We seek the pressure at which MgZn5O6 (R3) has a volume per atom of 11.928 Å³ (tolerance 0.020 Å³). The volume per atom is calculated with SevenNet-l3i5+D3(BJ), using SevenNet 0.13.0. We may carry out runs at 0, 2, 4 and 6 GPa and at no intermediate or additional settings.

We start at 6 GPa and obtain 11.621 Å³.

The current result is too low. Given that pressure lowers the volume per atom, 2 GPa is the sensible next choice, and it yields 11.936 Å³. That lies within the tolerance, and the search is complete after two runs.